Target: maximum zone-centre phonon frequency without LO shift of 208 cm⁻¹, tolerance 20 cm⁻¹. Candidates: 13 crystals of space group P3m1. Method: PBEsol. Program: the unnamed code. Calculations are made one candidate at a time.

For each candidate, the volume per atom from earlier calculations is as follows.

| candidate | volume per atom (Å³) |
|---|---|
| Al2GaB3P6 | 15.7 |
| TaWSi2C4 | 11.8 |
| MgZn3O4 | 11.8 |
| Ga4In2Sb3As3 | 27.4 |
| NbVCO | 9.9 |
| Al2GaB3As6 | 17.9 |
| InAgAsCl | 27.3 |
| Si5PbC6 | 11.5 |
| Ga3InSb4 | 30.0 |
| In3AsP2 | 26.3 |
| Al6PN5 | 11.7 |
| VAlAsN | 15.6 |
| Ga6PN5 | 12.6 |

Among crystals of space group P3m1, a larger volume per atom has mostly gone with a lower maximum zone-centre phonon frequency without LO shift in earlier results. The next candidate is chosen on this basis.

Run 1, In3AsP2: 321 cm⁻¹.

Above target. Selecting a larger volume per atom: Ga3InSb4, volume per atom 30.0 Å³, result 210 cm⁻¹.

This crystal is the one sought, and the search ends.